Screening crystals that contain zinc for a target minimum direct gap

Which of 12 crystals that contain zinc has a minimum direct gap of 2.1 eV, to within 0.1 eV? To answer this, candidates are calculated one after another with PBEsol, using GPAW.

The table below gives the known mean atomic mass for every candidate.

| candidate | structure | mean atomic mass (u) |
|---|---|---|
| ZnCdCu4Si2Se8 | Pm | 70 |
| Zn6Te3Se2S | Pm | 80 |
| Zn3TeO6 | R3 | 42 |
| Zn3CdSe3S | R3m | 72 |
| Mg2ZnS3 | P-3m1 | 35 |
| Mg3Zn3Se5S | P3m1 | 58 |
| ZnSiN2 | Pna2_1 | 30 |
| Zn2HgS3 | Imm2 | 71 |
| ZrZn2SiO6 | R3 | 35 |
| MgZn3O4 | Cm | 36 |
| ZnPbS2 | P3m1 | 84 |
| Zn2WGeO6 | R3 | 48 |

Earlier results for crystals that contain zinc show that those with a higher mean atomic mass mostly have a smaller minimum direct gap, and this guides the choice of candidates. The first candidate is Zn3TeO6, whose minimum direct gap comes out as 1.2 eV. Because the result is too low, a candidate with a lower mean atomic mass followed, namely Mg2ZnS3 with 35 u. The calculated value is 2.1 eV. This identifies the crystal sought, and no further candidates need to be examined.